This memo tracks a search over 14 crystals that contain arsenic. Target band gap: 1.278 eV, within 0.070 eV. Runs use r2SCAN+D3(BJ) in GPAW, one crystal at a time. All geometries come from a prior relaxation with r2SCAN. For every candidate, the mean atomic mass is known in advance. It is given below.

```
candidate	mean atomic mass (u)
Al2SbAs (P3m1)	62.66
AlIn4As3P2 (Cm)	77.30
B5As2P3 (C2)	29.68
Ga3InAs4 (Amm2)	77.96
ZnInAsTe (R3m)	95.68
Al3AsP2 (P-3m1)	36.30
Al2AsP (R3m)	39.96
GaInAs2 (P-4m2)	83.60
Al2Ga4As3P3 (P3m1)	54.21
LaSb2As3 (P-6m2)	101.20
Al2Ga4As3P3 (Pm)	54.21
Al3AsP2 (Cm)	36.30
AlGaIn2As4 (Cm)	78.25
In6AsP5 (Cm)	76.56
```

For crystals that contain arsenic, earlier results show a trend: those with a higher mean atomic mass mostly have a smaller band gap. The search uses this. The first run is on GaInAs2. It gives 0.311 eV. Below target. Next candidate: Al2Ga4As3P3 (P3m1), whose mean atomic mass is lower at 54.21 u. Result: 1.285 eV. This crystal fits the target 1.278 eV. The search ends here, after two runs.